# Finding a crystal with a chosen minimum direct gap among crystals of three elements

There are 13 crystals of three elements to choose from. The target is a minimum direct gap of 1.61 eV, with a tolerance of 0.08 eV. The candidates are calculated one after another with LDA in FLEUR MaX-R8.1. The atomic positions and cells were relaxed with r2SCAN+rVV10 beforehand.

Each candidate has a known mean atomic mass. These values are given below.

```
candidate	mean atomic mass (u)
WMo3Te8 (Pmm2)	124
GeSn3Se4 (Pm)	93
HfPtS4 (P-3m1)	84
CdPbO2 (P4/nmm)	88
SnPbSe2 (Amm2)	121
GeSnSe2 (Pmn2_1)	87
Ge2Bi2Te5 (P-3m1)	133
WMo3S8 (Pmm2)	61
Sn2OF2 (C2/m)	58
Ge2As2Te5 (P-3m1)	104
InB2N3 (Fmm2)	30
CdSnO2 (P4mm)	66
ZnSn3O4 (P4mm)	61
```

Earlier results for crystals of three elements show a trend. Those with a higher mean atomic mass mostly have a smaller minimum direct gap. We use this to guide the choice.

First, WMo3Te8 is calculated. The result is 0.88 eV. The result falls short of the target. The next crystal needs a lower mean atomic mass. CdPbO2 fits this with 88 u. Its result is 1.58 eV. This crystal meets the target. No further candidates need to be checked.